Of 14 crystals that contain yttrium, we looked for one with a density of 5.81 g/cm³ to within 0.07 g/cm³, calculating the density with MACE-MPA-0 in MACE for one candidate at a time.

The mean atomic mass was already known for each candidate and is listed below.

| candidate | structure | mean atomic mass (u) |
|---|---|---|
| CeYIr6B4 | P6/mmm | 119 |
| YTaGe2O6 | P4/mmm | 51 |
| Y4ScInN6 | P-6m2 | 50 |
| YSn2 | cubic Laves | 109 |
| YSc2Ga2N5 | R3m | 39 |
| BaY2HfO6 | R32 | 59 |
| La2YAl3O9 | Cmmm | 39 |
| Y2AlGaO6 | R-3 | 37 |
| LaYSb2Te2 | P4mm | 121 |
| Lu2Y3AlO9 | P31m | 53 |
| La2YSc3O9 | P-3m1 | 43 |
| YAl2N3 | Immm | 31 |
| YMn2Ge2C | P4/mmm | 59 |
| YInN2 | R-3m | 58 |

The choice was guided by earlier results for crystals that contain yttrium: a higher mean atomic mass mostly went with a higher density.

We started with La2YSc3O9, which gave 5.28 g/cm³.

Since the result was too low, we chose Y4ScInN6, with a higher mean atomic mass of 50 u. It gave 5.07 g/cm³.

Y4ScInN6 did not follow the rule of thumb, and its result moved away from the target. The mean atomic mass was clearly not all that mattered, and we kept going. To bring the value up, we picked BaY2HfO6, with a higher mean atomic mass of 59 u, and obtained 6.24 g/cm³.

Following a straight line through the last two points to a mean atomic mass of about 56 u, we chose YInN2 (58 u). The result was 6.93 g/cm³.

Contrary to the rule of thumb, YInN2 took the result further from the target. The mean atomic mass alone did not decide the outcome, and we continued. To bring the value down, we picked YTaGe2O6, with a lower mean atomic mass of 51 u, and obtained 5.76 g/cm³.

This was the crystal the search had been looking for, found after five runs.